**Setting the lattice parameter a of CuSiO3 (Pmma) by varying the share of Si replaced by Al**

The task is to find the share of Si replaced by Al at which CuSiO3 (Pmma) has a lattice parameter a of 8.393 Å, to within 0.020 Å. Each run uses r2SCAN+rVV10 in the unnamed plane-wave code. Runs can only be done at 0, 8.33, 12.5 and 25 %. Nothing in between is available.

A first run at 12.5 % gives a value of 8.437 Å. The first value lies above the target. Which way to move is not yet known, so a second run follows at 8.33 %, with 8.472 Å. The last step went the wrong way, so the next run is at 25 %, on the other side. It gives 8.337 Å. Between the neighbouring settings 12.5 % and 25 % the result passes 8.393 Å, yet neither lands within the tolerance. 12.5 % is nearer, at 8.437 Å. By straight-line interpolation, the target would be reached at about 18.0 %.